The density of BaNb2PbO6 (P4/mmm) as a function of share of Nb replaced by Zr: work so far

We want to find the share of Nb replaced by Zr at which the density of BaNb2PbO6 (P4/mmm) comes to 7.13 g/cm³, to within 0.02 g/cm³, using MACE-MPA-0 calculations in MACE. Only the settings 0, 25, 50, 75 and 100 % are available for runs.

A first run at 100 % yields 6.82 g/cm³. The first run already used the setting at the end of the range, and its value came out too low. Only settings on one side remain, so the next run used 50 %, which gave 7.09 g/cm³. The last step went the right way but not far enough, so the next run is at 25 %, further on. It gives 7.20 g/cm³. Settings 25 % and 50 % sit next to each other and their results enclose the target of 7.13 g/cm³. Neither is close enough to count. The nearer one is 50 %, which gave 7.09 g/cm³. Drawing a straight line between the two results, the target would be met at roughly 41 %.

The table below lists all runs described above, in the order in which they were made.

\begin{tabular}{lr}
\hline
share replaced (\%) & density (g/cm³) \\
\hline
100 & 6.82 \\
50 & 7.09 \\
25 & 7.20 \\
\hline
\end{tabular}